Among 10 crystals that contain indium, I looked for one with a band gap of 1.75 eV to within 0.07 eV. The calculations were done with HSE06 in the unnamed code, one candidate at a time. The structures used here come from an earlier relaxation with r2SCAN, not with the method used for these values. Below, each candidate is listed with its mean atomic mass, which was known beforehand.

```
candidate           mean atomic mass (u)
NbInO4 (P2/c)                      45.29
Al2Ga2InAs5 (Imm2)                 68.28
Al2Ga3InP6 (Cm)                    46.98
In2Ge3O6 (I4/mmm)                  49.41
In2AuPd2 (P3m1)                   127.89
In2S3 (P-3m1)                      65.16
In2Cu2Au (P3m1)                   110.74
Ga5InP6 (P3m1)                     54.11
NaSrIn3P4 (P-43m)                  64.33
In2Sn3O6 (I4/mmm)                  61.98
```

Among crystals that contain indium, a higher mean atomic mass has mostly gone with a smaller band gap in earlier results. That helped decide which candidate to try.

1. Starting with In2Sn3O6, the result was 0.90 eV.
2. The result lies below the target. The next candidate was NbInO4, with a lower mean atomic mass of 45.29 u, and it gave 4.81 eV.
3. A linear estimate from the last two results points to a mean atomic mass of about 58.35 u. I took Ga5InP6, the nearest of those left with 54.11 u, and got 1.71 eV.

Since that is close enough to 1.75 eV, this crystal is the one the search was meant to find, and the search ends after three runs.